# Value of the biaxial strain in the (001) plane for a chosen band gap in SiGeO4 (Cc)

For SiGeO4 (Cc), the biaxial strain in the (001) plane is sought at which the band gap comes to 4.305 eV within 0.005 eV. The runs use PBE in VASP 6.6.1. Calculations are available only at the following settings: -1.6, -0.8, 0, +0.8 and +1.6 %.

The first run, at 0 %, gives 4.315 eV. The value is too high. With only one run the direction is unknown, so a second run follows at +0.8 %, giving 4.290 eV. Between the adjacent settings 0 % and +0.8 % the result passes through 4.305 eV, but neither setting gives a value within the tolerance. The best available choice is 0 %, at 4.315 eV. The target would be reached at about +0.32 % on a straight line between the two results.